Among 11 crystals that contain sulfur, one with an effective electron mass of 0.717 mₑ within 0.020 mₑ is sought. PBE+D3(BJ) calculations in CP2K, one candidate at a time. Crystal structures relaxed with PBE before these calculations.

From previous calculations, the candidates have the following minimum direct gaps:

```
candidate           minimum direct gap (eV)
La4S5O (Cm)                             2.4
Ga2Tl2SeS3 (Pm)                         1.1
Cd4SeS3 (R3m)                           0.6
Ga2In2SeS3 (Pm)                         1.6
ZnS (P6_3mc)                            2.0
Zn6SeS5 (P3m1)                          1.5
Zn5TeSe2S2 (I-4m2)                      1.0
Cd6SeS5 (P3m1)                          0.7
Al2GaInS6 (R3)                          1.3
LiAlS2 (R3m)                            1.4
AlCuS2 (I-42d)                          1.5
```

In earlier results for crystals that contain sulfur, minimum direct gaps and effective electron masses mostly rise together: a larger minimum direct gap usually means a larger effective electron mass. This guides the choice.

Candidate 1 is Zn5TeSe2S2, with an effective electron mass of 0.105 mₑ. Since the result falls short, the next pick has a larger minimum direct gap: La4S5O at 2.4 eV, yielding 0.704 mₑ. This crystal is the one looked for, and the search ends here.